### A target formation energy in crystals of space group Pmn2_1

Here's the question. We have 14 crystals of space group Pmn2_1. Which one has a formation energy of -0.7533 eV/atom, within 0.0500 eV/atom? We calculate the formation energy with PBEsol in VASP, one candidate at a time. First, the mean atomic mass. We already have it for all of them:

```
candidate   mean atomic mass (u)
OsSnO                     108.31
Ba2CdHgSe4                112.94
GaNi2As                    65.51
NiCuSi2                    44.60
AlGaS3                     38.58
Cd2TeSe                   107.85
CaBi2O6                    61.56
ZrTaSi2                    82.09
CdSO4                      34.74
RbNaLi2O2                  25.72
Hg2TeS                    140.21
MgZn3S4                    43.59
RuAsP                      68.99
Li2AlGaO4                  21.82
```

Earlier results on crystals of space group Pmn2_1 tell us something. Mean atomic masses and formation energies mostly rise together there. A higher mean atomic mass points to a higher formation energy. That guides the search.

1. The first run is CaBi2O6, and it gives -1.3403 eV/atom.
2. Too low. So next we want a higher mean atomic mass. That's Cd2TeSe, at 107.85 u. It gives -0.4546 eV/atom.
3. A linear estimate from the last two results says: mean atomic mass near 92.24 u. The nearest candidate left is ZrTaSi2, with 82.09 u. Result: -0.7469 eV/atom.

Good. This is the crystal we wanted.